The task is to find which of 13 crystals of four elements has a band gap of 2.274 eV, within 0.100 eV. The band gap is calculated for one candidate at a time with SCAN in GPAW 26.7.0. The relaxation of the structures was carried out with PBE, before the calculations reported here.

For every candidate, the mean atomic mass is known beforehand and given below.

```
candidate    structure  mean atomic mass (u)
AuSn2BiO6         Pmm2                 73.94
AlGa3Sb2As2       P3m1                 78.69
SrAgAsS3            Cc                 61.10
BaSrTi2O6        Fm-3m                 41.67
Ca2ZrTiO6        Fm-3m                 31.52
MgZn2CdSe4       P-42m                 72.92
Li6LaYBi4         P2/m                 92.11
InBAsP            Pmm2                 57.88
Li4ZrHfO6           C2                 32.79
ZrHf2Ti3H6          Pm                 49.82
AlGa5Sb3N3          Pm                 65.24
YFe2ReSi2         Cmmm                 73.83
Al2Ga4As3P3         Cm                 54.21
```

Among crystals of four elements, a higher mean atomic mass has mostly gone with a smaller band gap in earlier results, and the search uses this to choose the next candidate. We start with Li6LaYBi4, which gives 0.000 eV. Too low, so we choose a lower mean atomic mass. The next candidate is AlGa5Sb3N3 (65.24 u), which gives 0.000 eV. That is too low, so the next candidate has a lower mean atomic mass: Li4ZrHfO6, with 32.79 u. It gives 4.660 eV. The linear estimate from the last two results is a mean atomic mass of about 49.40 u. We take ZrHf2Ti3H6, the nearest candidate left with 49.82 u, and obtain 0.000 eV. Drawing a straight line through the last two results, we expect the target near a mean atomic mass of 41.51 u. The closest remaining candidate is BaSrTi2O6 at 41.67 u, which gives 2.179 eV. That settles it after five runs: this crystal is the one we were looking for.